For ZnHgSe2 (R3m), the biaxial strain in the (0001) plane is sought at which the in-plane stress equals 1.75 GPa to within 0.20 GPa. The runs use PBEsol in GPAW. Calculations can be done at -2, -1, +1 and +2 % and at no other setting.

The first value, obtained at +1 %, is 0.91 GPa. It is known that more stretching needs more tensile stress. With the current value too low, the search continues at +2 %, which yields 1.78 GPa. This is within the tolerance, and the search ends.